The question is: what pressure brings the volume per atom of BaF2 (fluorite) to 17.57 Å³, to within 0.09 Å³? The calculations use PET-OMAD-S+D3(BJ) in UPET. For this question, the set of allowed settings is fixed: 0, 2, 4, 6 and 8 GPa.

Run 1 is at 0 GPa and gives 19.08 Å³. At this point the result is too high. It is known that pressure lowers the volume per atom. Applying this, the next setting is 2 GPa, and the run gives 18.48 Å³.

The last step went the right way but not far enough. The next run is further on, at 4 GPa. It gives 18.00 Å³. The linear estimate from the last two runs is about 5.8 GPa. At 6 GPa, the nearest available setting, the result is 17.61 Å³. This meets the target: at 6 GPa, the result is 17.61 Å³.

All runs from this section are collected in the following table, in the order they were carried out.

```
pressure (GPa)  volume per atom (Å³)
0                              19.08
2                              18.48
4                              18.00
6                              17.61
```